Which of 13 crystals that contain aluminium has a band gap of 0.9 eV, within 0.2 eV? We answer this by calculating candidates one by one with HSE06@PBE in GPAW. These calculations start from structures previously relaxed with LDA.

For each candidate, the mean atomic mass is known in advance, as listed here.

```
candidate,mean atomic mass (u)
AlGa6InAs6P2 (Cm),67.0
AlB5N6 (Cm),13.8
AlP (wurtzite),29.0
AlGaIn6N8 (P3m1),56.1
LuAl2GaO6 (R3),39.5
AlAgH2CO5 (Imma),22.9
Al2Ga3P5 (Cm),41.8
AlGa2In2As5 (Cm),77.1
AlGaIn4N6 (P3m1),53.3
NbAlPb2O6 (Pmm2),63.0
Al2AsP (Pmn2_1),40.0
YAlO3 (P3m1),32.8
AlGa3Sb4 (Amm2),90.4
```

For crystals that contain aluminium, a higher mean atomic mass mostly goes with a smaller band gap, as earlier results show. We use this to choose among the candidates.

The search opens with Al2AsP, whose band gap is 2.0 eV. Since the result is too high, we move to AlGaIn4N6, whose mean atomic mass of 53.3 u is higher. Its result is 1.3 eV. A linear estimate from the last two results suggests a mean atomic mass near 60.9 u. The closest remaining candidate is NbAlPb2O6, at 63.0 u, which yields 2.7 eV. The result for NbAlPb2O6 moved away from the target, against the rule of thumb, so the mean atomic mass is evidently not all that matters. Since the result is too high, we move to AlGa2In2As5, whose mean atomic mass of 77.1 u is higher. Its result is 1.2 eV. This is too high, so we turn to a crystal with a higher mean atomic mass: AlGa3Sb4, with 90.4 u. It gives 1.0 eV. The result for AlGa3Sb4, 1.0 eV, is within the tolerance, so the search ends here after five runs.